Which crystal, of 9 crystals of space group R-3m, reaches a mean nearest-neighbour distance of 2.279 Å, within 0.030 Å? Candidates are calculated singly with PBE in VASP 6.6.1.

For every candidate the mean atomic mass is known in advance:

| candidate | mean atomic mass (u) |
|---|---|
| Al4CoRh | 45 |
| TiSiO4 | 23 |
| Zr2PN | 57 |
| Ta2Nb3P5 | 80 |
| In2Au3Pd3 | 142 |
| Mo3Sb2 | 106 |
| MgS2 | 29 |
| Ta4WC5 | 97 |
| Li3NbV3O8 | 26 |

Earlier results for crystals of space group R-3m suggest that a higher mean atomic mass usually comes with a larger mean nearest-neighbour distance. The search uses this.

First: Ta2Nb3P5. Result: 2.522 Å. That is too high, so the next candidate has a lower mean atomic mass: Zr2PN, at 57 u. It gives 2.408 Å. A linear estimate from the last two results gives a mean atomic mass of about 31 u. The closest remaining candidate is MgS2, with 29 u. It gives 2.269 Å. The result lies within the tolerance, so this is the crystal being sought.